Among 11 crystals of space group Fmmm, a maximum zone-centre phonon frequency without LO shift of 277.37 cm⁻¹ (tolerance 10.00 cm⁻¹) is sought. Each candidate is calculated in turn with PET-MAD-S 1.6 using UPET 0.3.1. The table lists the mean nearest-neighbour distance of every candidate, taken from earlier calculations.

```
candidate	mean nearest-neighbour distance (Å)
ZrTi2Sn2Pb2	2.9496
Ga2TeS	2.6147
V2F	1.9065
Ta2F	2.0683
ZrTi2Cd2Sn2	2.8490
NbW2Mo2	2.7321
SiSn	2.5192
TaMo6	2.7258
Nb2F	2.0744
Ti3W4	2.7277
ReW2	2.7034
```

For crystals of space group Fmmm, previous results link a larger mean nearest-neighbour distance to a lower maximum zone-centre phonon frequency without LO shift in most cases, which informs the next choice.

1. The first candidate is V2F, with a calculated maximum zone-centre phonon frequency without LO shift of 544.74 cm⁻¹.
2. The result exceeds the target. Next is a crystal with a larger mean nearest-neighbour distance, Ga2TeS (2.6147 Å), which gives 363.05 cm⁻¹.
3. Joining the last two results by a straight line, the target corresponds to a mean nearest-neighbour distance near 2.9487 Å. Next is ZrTi2Sn2Pb2, at 2.9496 Å, giving 280.52 cm⁻¹.

This is the crystal that was looked for, after three runs.